Longitudinal speed of sound of crystals that contain molybdenum and selection of a candidate

For 12 crystals that contain molybdenum, the task is to find one whose longitudinal speed of sound equals 3.9 km/s within 0.1 km/s, by calculating the longitudinal speed of sound of single candidates in MACE with MACE-MPA-0. The following values of volume per atom were taken from earlier calculations on the candidates.

| candidate | volume per atom (Å³) |
|---|---|
| ZrTiMoN3 (I4mm) | 10.915 |
| Cd2MoSiO6 (Fm-3m) | 11.149 |
| MnNi2Mo (Pmmm) | 12.457 |
| TaMo5N6 (P3m1) | 12.131 |
| Ag4Mo (I4/m) | 17.457 |
| TiMo3N4 (P-3m1) | 9.944 |
| ReMoB2 (I-4m2) | 10.212 |
| HfMo2N3 (P-6m2) | 10.725 |
| TaCo2Mo (Cmmm) | 13.626 |
| NbMoN2 (Pmma) | 10.504 |
| NbMo (Cmme) | 16.883 |
| Co4WMo3 (P-6m2) | 13.173 |

For crystals that contain molybdenum, earlier results indicate that the longitudinal speed of sound is mostly lower where the volume per atom is larger. The candidates are chosen on this basis. The search begins with NbMo, giving 6.1 km/s. As the last result is too high, Ag4Mo, with a larger volume per atom (17.457 Å³), was calculated next and gave 3.9 km/s. With this result inside the tolerance, the search among the crystals was concluded after two runs.